This memo tracks a search through 11 bismuth-doped crystals for a change in volume per atom of 1.4 %, within 0.2 %. Each candidate is run separately with r2SCAN in VASP 6.6.1.

The distance to the site's neighbours for each candidate is already known from earlier calculations:

```
candidate    crystal structure                      defect  mean distance to neighbours (Å)
MgZn3O4                   P3m1  Bi-doped, cell of 32 atoms                            2.226
SnPb4Te5                  R-3m  Bi-doped, cell of 30 atoms                            3.207
Si4Ge5Sn                    Cm  Bi-doped, cell of 30 atoms                            2.736
Hf4CoIr3Sb4              P-43m  Bi-doped, cell of 24 atoms                            2.981
CaSiO3        cubic perovskite  Bi-doped, cell of 40 atoms                            2.044
Si7Ge2C3                    Cm  Bi-doped, cell of 36 atoms                            2.568
Si7Sn                     Amm2  Bi-doped, cell of 32 atoms                            2.629
Si3Sn                    P-4m2  Bi-doped, cell of 32 atoms                            2.674
Si4Ge7Sn                  P3m1  Bi-doped, cell of 36 atoms                            2.778
RuO2                      Pa-3  Bi-doped, cell of 24 atoms                            2.243
SnSiO4                    P2_1  Bi-doped, cell of 24 atoms                            2.209
```

Earlier work on bismuth-doped crystals gives a useful rule of thumb: larger distance to the site's neighbours, mostly smaller change in volume per atom. That is what steers the next pick.

Starting with Bi-doped Si4Ge5Sn, we get a change in volume per atom of 2.8 %. That is too high, so we move to a crystal with a larger distance to the site's neighbours: Bi-doped Hf4CoIr3Sb4, at 2.981 Å. It gives 0.7 %. A linear estimate from the last two points lands at about 2.899 Å for distance to the site's neighbours. The closest remaining candidate is Bi-doped Si4Ge7Sn (2.778 Å), which gives 2.3 %. That wraps up the search. Going by the results so far and the rule we used to guide it, the crystal we want should have a distance to the site's neighbours between 2.778 Å and 2.981 Å, but none of the untried candidates falls in that range. The closest result was Bi-doped Hf4CoIr3Sb4's, at 0.7 %.